Among 11 crystals that contain niobium, we look for one whose formation energy comes to -1.382 eV/atom, allowing 0.050 eV/atom. The formation energy is obtained with PBE in SIESTA, candidate by candidate.

The table that follows lists the volume per atom of each candidate, taken from earlier calculations.

| candidate | structure | volume per atom (Å³) |
|---|---|---|
| HfNbAlC | P-3m1 | 15.73 |
| Nb3Ir | Pm-3n | 17.22 |
| TaNb2P3 | P-6m2 | 16.05 |
| HfNbSiC | R3m | 14.97 |
| TiTa2Nb2C5 | Cm | 11.10 |
| Hf2TaNb2CN4 | Cm | 11.45 |
| NbCu2Ir | P4/mmm | 14.21 |
| NbRu | CsCl type | 16.06 |
| NbVAsP | Imm2 | 15.75 |
| Nb3W2 | Fmmm | 17.29 |
| Na2TaNbO6 | R3m | 12.66 |

Previous results for crystals that contain niobium indicate that a larger volume per atom mostly comes with a higher formation energy. Candidates are chosen with this in mind. Calculated first, NbVAsP has a formation energy of -0.728 eV/atom. Since the value exceeds the target, the search moves to NbCu2Ir, whose volume per atom of 14.21 Å³ is smaller. Its result is -0.036 eV/atom. Here the rule of thumb fails, as the value for NbCu2Ir has moved away from the target. Other factors besides the volume per atom must play a part, and further candidates are needed. With the last value too high, Hf2TaNb2CN4 is taken next, as its volume per atom (11.45 Å³) is smaller. The calculation yields -1.357 eV/atom. The calculation for Hf2TaNb2CN4 gives -1.357 eV/atom, which meets the target. In all, three runs were needed.